**Matching a target mean nearest-neighbour distance within a set of crystals of space group P3m1**

Target: a mean nearest-neighbour distance of 1.6886 Å, within 0.0400 Å, among 16 crystals of space group P3m1. Each candidate is calculated in turn with PET-MAD-S 1.6 in UPET. Listed below is the mean atomic mass of each candidate, known beforehand.

| candidate | mean atomic mass (u) |
|---|---|
| ScInBN3 | 35.4 |
| GeSiC2 | 31.2 |
| ZnCd3SeS3 | 72.2 |
| PbC5 | 44.5 |
| BaGaGeH | 70.2 |
| Ge5SnTeSe5 | 83.7 |
| Nb3Al2WC2 | 67.6 |
| Zn3HgTe2S2 | 89.5 |
| AgAuPdSn2 | 129.7 |
| Al3CuAg | 50.5 |
| MgCdTeS | 74.1 |
| ZnBeO2 | 26.6 |
| Ru2Mo2P3C | 62.4 |
| TiC | 29.9 |
| CuBiS2 | 84.2 |
| TiAl2W | 71.4 |

Earlier results for crystals of space group P3m1 show that those with a higher mean atomic mass mostly have a larger mean nearest-neighbour distance. This was used to guide the choice.

Ru2Mo2P3C is calculated first. Its mean nearest-neighbour distance comes out as 2.3317 Å. Above target, so the next candidate has a lower mean atomic mass: ZnBeO2 at 26.6 u, giving 1.7149 Å. This crystal is the one sought, and the search ends.